## Adjustment of pressure to reach the required minimum optical phonon frequency of GeO2 (rutile)

The task was to find the pressure at which the minimum optical phonon frequency of GeO2 (rutile) reached 143 cm⁻¹, within 1 cm⁻¹. This was determined with PBEsol calculations in VASP. No runs could be made outside the settings 0, 3, 6, 9 and 12 GPa.

At 0 GPa, the initial run yielded 151 cm⁻¹. Since the first run was already at the limit of the range and gave too high a value, the remaining settings all lay in one direction. 3 GPa was selected next. Result: 146 cm⁻¹.

A straight-line estimate through the last two results gave roughly 4.8 GPa. Rounded to the nearest available setting, 6 GPa, this yielded 141 cm⁻¹. No setting met the tolerance. The target of 143 cm⁻¹ lay between the results for the neighbouring settings 3 GPa and 6 GPa, but neither result was close enough. The closest was 6 GPa, with 141 cm⁻¹. Linear interpolation between the two put the target at about 4.8 GPa.

The runs described above are listed below in the order in which they were carried out.

```
pressure (GPa),min. optical phonon at Γ (cm⁻¹)
0,151
3,146
6,141
```